Finding the biaxial strain in the (0001) plane that gives Zn4GaInO7 (P6_3/mmc) a chosen density

At what biaxial strain in the (0001) plane does Zn4GaInO7 (P6_3/mmc) reach a density of 5.97 g/cm³, to within 0.02 g/cm³? Calculations with PBE in the unnamed plane-wave code answer this. Any answer must be taken from the settings that can actually be run, which are -2.4, -1.2, 0, +1.2 and +2.4 %.

The first run, at −1.2 %, gives 5.90 g/cm³.

As stretching a crystal usually lowers its density, and the result so far is too low, −2.4 % is tried next. It yields 5.98 g/cm³. That is close enough to the target of 5.97 g/cm³, and the search stops after two runs.